**Setting the mean nearest-neighbour distance of KF (rock salt) by varying the share of K replaced by Rb**

We ask at which share of K replaced by Rb the mean nearest-neighbour distance of KF (rock salt) reaches 2.70 Å, within 0.01 Å. We answer this with rSCAN calculations in GPAW 26.7.0. Calculations are available only at 0, 25, 50, 75 and 100 %.

At 100 %, the first calculation yields 2.81 Å. At the edge of the available range, the first setting gives a value above the target. The search is thus restricted to one side. Setting 75 % is tried next and yields 2.77 Å. The last two runs define a straight line. This line meets the target at about 31 %. We use 25 %, the nearest available setting, and obtain 2.69 Å. With this result inside the tolerance, the search stops.